Question: at which thickness of a film with (100) faces does the work function of AlCu (C2/m) reach 4.10 eV, within 0.02 eV? Calculations with PBEsol in the unnamed code are used to answer it. Runs are available only at 3.9, 8.8, 13.7 and 18.7 Å.

At 13.7 Å, the starting point, the result is 4.04 eV. The result falls short of the target, and a single run cannot tell which way to move. At 18.7 Å, the second run gives 3.99 eV.

Wrong direction. Moving to 8.8 Å, on the other side, gives 4.09 eV. Since this is within tolerance, the search ends after three runs.

Below is the complete list of runs, kept in the order they were performed.

| thickness (Å) | work function (eV) |
|---|---|
| 13.7 | 4.04 |
| 18.7 | 3.99 |
| 8.8 | 4.09 |